The aim was to find the pressure at which the lattice parameter c of Ca4CI4 (I4/mmm) reached 18.03 Å within 0.03 Å. This was determined from PBE calculations in SIESTA. The grid of settings comprised 0, 1.5, 3 and 4.5 GPa only.

A first calculation was made at 0 GPa and gave 18.25 Å. The value obtained so far was too high. Since pressure usually shortens the lattice parameters, the next run used 3 GPa, which gave 17.84 Å. A linear estimate from the last two runs placed the target near 1.6 GPa, so the next run was made at 1.5 GPa, the closest available setting. It gave 18.03 Å. This lay close enough to the target of 18.03 Å, and the search stopped after three runs.